**The minimum direct gap of crystals of space group R-3 and the search for a target value**

The task here is to find, among 10 crystals of space group R-3, a crystal whose minimum direct gap is 1.28 eV within 0.20 eV. Each candidate is calculated in turn with LDA (VWN) in FLEUR. The atomic positions and cell shapes had already been relaxed with PBEsol before the present calculations.

The mean atomic mass of each candidate is already known and is listed in the table below.

| candidate | mean atomic mass (u) |
|---|---|
| ZnSnBr6 | 83 |
| Li2NbBiO6 | 41 |
| In6TeO12 | 53 |
| AlInO3 | 38 |
| GeSn3O8 | 46 |
| Li8HfO6 | 22 |
| In6WO12 | 56 |
| CdSnO3 | 56 |
| In6MoO12 | 51 |
| LiAsF6 | 24 |

To guide the choice, we rely on earlier results for crystals of space group R-3: in these, a higher mean atomic mass is mostly found together with a smaller minimum direct gap. Starting with In6MoO12, we obtain a minimum direct gap of 2.15 eV. We are above the target, so a crystal with a higher mean atomic mass comes next. For CdSnO3, with 56 u, the value is 1.16 eV. The result agrees with the target within the tolerance, so the search ends with this crystal.